Calculations with TPSS in VASP 6.6.1 were used to determine the share of Se replaced by S at which PbSe (rock salt) attains a volume per atom of 26.64 Å³, within 0.10 Å³. Only the settings 0, 25, 50, 75 and 100 % are accessible in the present set of runs.

We started at 50 %, which gives 28.15 Å³.

The value exceeds the target, and with a single run the direction is unknown. At 100 %, a second calculation gives 26.68 Å³.

No further settings were tried, as this value falls within the tolerance. The search thus required two runs.